This experiment searches 13 crystals that contain nitrogen for a density of 1.896 g/cm³, with a tolerance of 0.300 g/cm³. The density of each candidate is obtained separately with optPBE-vdW in VASP 6.6.1.

For each candidate the mean atomic mass is known in advance. The table gives these values.

```
candidate          mean atomic mass (u)
CuCSN (P6_3mc)                    30.41
HfTaN2 (P6_3/mmc)                 96.86
VN (rock salt)                    32.47
HfNbN2 (P6_3/mmc)                 74.85
Se3C4N5 (P-1)                     29.58
AlB2N3 (P3m1)                     15.10
ZnCd2C3N6 (C2/m)                  34.19
Zn2GaPN4 (I-4)                    35.94
BN (wurtzite)                     12.41
CuCSN (R3m)                       30.41
CdGeN2 (R-3m)                     53.26
NbN (NiAs type)                   53.46
H3C8NOF2 (P2_1/c)                 11.14
```

The choice is guided by earlier results for crystals that contain nitrogen: in most of them, a higher mean atomic mass is accompanied by a higher density.

The search starts with HfNbN2, which gives 10.979 g/cm³. Too high. Moving to a lower mean atomic mass, the search takes BN, whose mean atomic mass is 12.41 u, and obtains 3.424 g/cm³. Since the value lies above the target, H3C8NOF2 is chosen for its lower mean atomic mass of 11.14 u. Its result is 1.791 g/cm³. H3C8NOF2 meets the target of 1.896 g/cm³ with 1.791 g/cm³, after three runs.